## Finding the biaxial strain in the (001) plane that gives SiGeN2O (Cc) a chosen band gap

Using PBEsol in VASP, we look for the biaxial strain in the (001) plane that brings the band gap of SiGeN2O (Cc) to 3.578 eV, within 0.010 eV. Only the settings 0, +0.5, +1 and +1.5 % are available for runs.

A first calculation at 0 % yields 3.817 eV.
The first setting tried sits at the edge of the range, and the result was too high. Only settings on one side are left to try. +1 % comes next and yields 3.660 eV.
A straight line through the last two runs reaches the target at about +1.52 %. The nearest available setting is +1.5 %, which gives 3.577 eV.
That is close enough to the target of 3.578 eV, and the search stops after three runs.